The aim here is to identify, among 11 crystals that contain antimony, a crystal whose maximum zone-centre phonon frequency without LO shift equals 375.23 cm⁻¹ within 6.00 cm⁻¹. Candidates are calculated one after another with LDA in SIESTA. Earlier calculations provide the mean nearest-neighbour distance for every candidate, as given in the following table.

```
candidate     structure  mean nearest-neighbour distance (Å)
GaInBiSb            R3m                               2.7404
NbCoSb     half-Heusler                               2.5471
KCdSb            P4/nmm                               3.1029
Zn2SbBr             R3m                               2.5743
TaSbS4               Cm                               2.4634
Ga4Sb3P           P-43m                               2.4912
Pb3SbN            Pm-3m                               2.7176
CdCuSb     half-Heusler                               2.6805
GaSbAs2            P3m1                               2.5253
Sb2S3              R-3m                               2.7171
GaAlSb2            R-3m                               2.8379
```

In earlier results for crystals that contain antimony, the mean nearest-neighbour distance and the maximum zone-centre phonon frequency without LO shift mostly move in opposite directions, those with a larger mean nearest-neighbour distance having a lower maximum zone-centre phonon frequency without LO shift. This serves as a guide to the choice. The first calculation, for NbCoSb, gives a maximum zone-centre phonon frequency without LO shift of 237.70 cm⁻¹. Being too low, this value points to a crystal with a smaller mean nearest-neighbour distance. TaSbS4, with 2.4634 Å, is calculated next and gives 376.42 cm⁻¹. This crystal thus satisfies the criterion, and the search ends here.